Which pressure gives K2NaInF6 (Fm-3m) a shortest interatomic distance of 2.057 Å? The tolerance is 0.004 Å. Runs with PBEsol in the unnamed plane-wave code settle this. Runs are available only at the following settings: -2, -1, 0, 1.8, 4.2, 9, 18, 30, 45 and 60 GPa.

Run one is at 60 GPa. It gives 1.804 Å.

The result up to now is too low. The relevant fact is that pressure usually brings the atoms closer together. This points toward 4.2 GPa. At 4.2 GPa the value is 2.047 Å.

Drawing a straight line through the last two results gives about 1.9 GPa. The closest setting available is 1.8 GPa. It yields 2.060 Å.

The run at 1.8 GPa gives 2.060 Å. This is close enough to 2.057 Å. In total, three runs were needed.